Which pressure brings the volume per atom of Na2PdC2 (P-3m1) to 15.530 Å³, within 0.200 Å³? rSCAN calculations in GPAW give the answer. The only available settings are 0, 2.5, 5 and 10 GPa.

A first run at 0 GPa yields 17.882 Å³. The value so far is too high. Since pressure lowers the volume per atom, the next run uses 5 GPa, which gives 16.017 Å³.

The last step moved toward the target but fell short, so the next run is at 10 GPa, further on. It gives 14.857 Å³. The target of 15.530 Å³ falls between the results for 5 GPa and 10 GPa, and neither is close enough. The best available is 5 GPa, with 16.017 Å³. Interpolating linearly between the two gives about 7.1 GPa.